The aim is to find the pressure at which the density of CaMg2Sb2 (P-3m1) equals 4.31 g/cm³, within a tolerance of 0.01 g/cm³. The calculations use LDA in CP2K. The set of settings at which calculations were possible is limited to 0, 1, 2 and 3 GPa.

The first calculation, at 1 GPa, gives 4.15 g/cm³. Given that the present result is too low, and given that pressure raises the density, the appropriate next setting is 2 GPa. It gives 4.23 g/cm³. The last two results, joined by a straight line, indicate a setting of about 3.0 GPa. The next run uses the closest available value, 3 GPa, and gives 4.31 g/cm³. Since this agrees with the target of 4.31 g/cm³ to within the tolerance, the search concludes after three runs.

The runs described above are collected in the following table, in the order in which they were carried out.

```
pressure (GPa),density (g/cm³)
1,4.15
2,4.23
3,4.31
```